# Matching a desired volume per atom across crystals that contain silver

To find which of 10 crystals that contain silver reaches a volume per atom of 15.138 Å³ within 0.600 Å³, the candidates are calculated one after another with VASP 6.6.1 at the r2SCAN level. For all candidates the mean atomic mass is available in advance, as the following table shows.

| candidate | structure | mean atomic mass (u) |
|---|---|---|
| GaCd2AgO4 | Aem2 | 58.30 |
| ZrAg5Sn2 | Pmm2 | 108.50 |
| Ag3Pd3Sn2 | Pmm2 | 110.04 |
| InAgAuPd | F-43m | 131.52 |
| Ag2HgGeTe3Se | Ama2 | 118.84 |
| Ag2HgSiTe4 | I-42m | 119.35 |
| Nb3Ag2TeS6 | Amm2 | 67.87 |
| Li2AgAu | Heusler | 79.68 |
| LiAgPdH2 | Cmcm | 44.65 |
| AgCl | P6_3/mmc | 71.66 |

Since earlier results for crystals that contain silver show that those with a higher mean atomic mass mostly have a larger volume per atom, the mean atomic mass of each candidate offered a guide to where its volume per atom would lie. The first candidate is InAgAuPd, whose volume per atom comes out as 17.495 Å³. As the result exceeds the target, the search turns to a crystal with a lower mean atomic mass, namely Ag2HgSiTe4 (119.35 u), and obtains 31.568 Å³. Contrary to the guiding rule, the result for Ag2HgSiTe4 lies further from the target, so factors other than the mean atomic mass also play a part. As the result exceeds the target, the search turns to a crystal with a lower mean atomic mass, namely LiAgPdH2 (44.65 u), and obtains 10.761 Å³. A straight line through the last two results puts the target at a mean atomic mass of about 60.36 u. Of the remaining candidates, GaCd2AgO4 comes nearest with 58.30 u, and it gives 15.023 Å³. The crystal thus satisfies the requirement, and the search concluded after four runs.